The task is to determine at which pressure the lattice parameter a of In3BP4 (P-43m) comes to 5.6028 Å within 0.0020 Å. Each run is a GFN1-xTB calculation in tblite 0.8.0. Only the settings 0, 0.5, 1, 1.5 and 2 GPa are open to calculation, so the search proceeds over this list alone.

The first run, at 0 GPa, gives 5.6354 Å.

At this stage the value is too high. It is known that pressure usually shortens the lattice parameters, and so the setting 0.5 GPa should bring the value closer to the target. The run gives 5.6237 Å.

Drawing a straight line through the last two results, we expect the target near 1.39 GPa. We therefore run at 1.5 GPa, the closest setting available, and obtain 5.6015 Å.

Since this is close enough to the target of 5.6028 Å, no further runs are needed.